## A search among crystals that contain lutetium for a prescribed phonon-limited resistivity at 300 K

The question addressed here is which of 8 crystals that contain lutetium has a phonon-limited resistivity at 300 K of 9.6 μΩ cm, within 1.0 μΩ cm. The phonon-limited resistivity at 300 K is calculated with PBEsol in the unnamed plane-wave code, one candidate at a time.

Values of the Drude plasma energy, known from earlier calculations, are tabulated below for all candidates.

| candidate | structure | Drude plasma energy (eV) |
|---|---|---|
| Lu3Sb2S | P-3m1 | 3.6 |
| LuZrN2 | R-3m | 6.5 |
| LuNi2B2C | I4/mmm | 4.7 |
| LiLu | CsCl type | 3.8 |
| LuCu2Si2 | I4/mmm | 4.9 |
| LuB2 | P6/mmm | 5.9 |
| LuRh3B | Pm-3m | 3.8 |
| LuH2 | fluorite | 5.1 |

Within crystals that contain lutetium, earlier results show a lower phonon-limited resistivity at 300 K mostly accompanying a higher Drude plasma energy, which guides the selection.

The search begins with LiLu, which gives 29.1 μΩ cm.

As the value exceeds the target, the next candidate is chosen with a higher Drude plasma energy. This is LuB2 (5.9 eV), which yields 9.5 μΩ cm.

This crystal is the one looked for, and no further candidates need to be examined.